### Determination of the biaxial strain in the (0001) plane at which Sc4AlN5 (R-3m) attains a specified volume per atom

Calculations with PET-MAD-S 1.6 in UPET are carried out at several values of the biaxial strain in the (0001) plane until the volume per atom of Sc4AlN5 (R-3m) lies within 0.030 Å³ of 10.256 Å³. Runs can be performed only at -3.6, -2.4, -1.2 and 0 %.

A first run at 0 % gives 10.651 Å³. The last value was too high, and stretching a crystal usually gives it more volume. Accordingly, −2.4 % is tried next and yields 10.239 Å³. That result lies within the tolerance, and the search is complete. An interpolation between the runs places the exact value of 10.256 Å³ at about −2.30 %.